**Target volume per atom of Ba2HfTiO6 (P4/mmm): search over the strain along [001] under uniaxial stress**

At which strain along [001] under uniaxial stress does Ba2HfTiO6 (P4/mmm) reach a volume per atom of 13.93 Å³, within 0.01 Å³? This is answered with PET-OMat-S calculations in UPET. Only the settings -0.5, 0, +0.5 and +1 % are available for calculation.

The search starts at 0 %, which gives 13.97 Å³. The search has so far given a value that is too high. We used the fact that stretching a crystal usually gives it more volume to choose the next setting. That setting is −0.5 %. The result is 13.93 Å³. The target is met within the tolerance. The search ends with this run.